One at a time, candidates from 12 crystals that contain germanium are calculated with LDA in GPAW 26.7.0 until one shows a density of 6.867 g/cm³, within 0.200 g/cm³. Below, each candidate is listed with its mean atomic mass, which is already known.

```
candidate,mean atomic mass (u)
NbGe (rock salt),82.8
TaGe (I4_1md),126.8
MgGeN2 (Pna2_1),31.2
Ru2SiGe (P2_1),75.7
InGeBiS4 (I-4m2),75.0
SiGe9 (Cm),68.2
Ge3SnO8 (C2/m),38.7
SiGe6Sn (P3m1),72.8
BaAlGeH (P3m1),59.5
Ge5C (I-4m2),62.5
Si7Ge (Pm),33.7
WSiGe2 (P-4m2),89.3
```

Since earlier results for crystals that contain germanium mostly pair a higher mean atomic mass with a higher density, the candidates are chosen accordingly.

First, SiGe6Sn is calculated. Its density comes out as 5.210 g/cm³. The value falls short of the target, so the search moves to a higher mean atomic mass, taking WSiGe2 (89.3 u). Its result is 6.892 g/cm³. With this result the search is complete after two runs, and this crystal is the one sought.